## AuHO (Aem2): biaxial strain in the (100) plane required for a target density

The aim is the biaxial strain in the (100) plane that brings the density of AuHO (Aem2) to 9.456 g/cm³, within 0.010 g/cm³. Calculations with PBE+D3(BJ) in GPAW 26.7.0 answer this. Computations were restricted to -2.4, -1.6, -0.8 and 0 %.

Starting at 0 %, the result is 9.363 g/cm³.

As stretching a crystal usually lowers its density and the result so far is too low, the search moves to −0.8 %, giving 9.449 g/cm³.

This is within tolerance of the target, and the search ends.